# Identification of a crystal with a specified formation energy among crystals that contain indium

From a set of 9 crystals that contain indium, a crystal with a formation energy of -0.33 eV/atom, within 0.04 eV/atom, is to be found by successive RPBE calculations with VASP. The candidates are listed below together with their known mean atomic masses.

```
candidate,structure,mean atomic mass (u)
VInSi2O8,I-4m2,29.16
GaInTe2,P4/mmm,109.94
InFe2BiO6,R3,53.15
Al5InP6,P31m,36.30
AlGa2InPN3,Pm,44.28
ScAl2InN4,R3m,33.72
AlInAsP,P3m1,61.92
Sc5InN6,P2/m,35.30
Sc3In2N5,I4/mmm,43.45
```

Among crystals that contain indium, a higher formation energy has mostly been found together with a higher mean atomic mass in earlier work. The selection is guided accordingly.

1. The first candidate, VInSi2O8, yields a formation energy of -1.95 eV/atom.
2. A higher mean atomic mass is sought next because the value is too low, and GaInTe2, with a mean atomic mass of 109.94 u, gives -0.24 eV/atom.
3. Since this result is too high, a crystal with a lower mean atomic mass is selected next: AlInAsP, with 61.92 u, which gives -0.34 eV/atom.

With this value, the target of -0.33 eV/atom is reached, and this crystal was taken as the answer after three runs.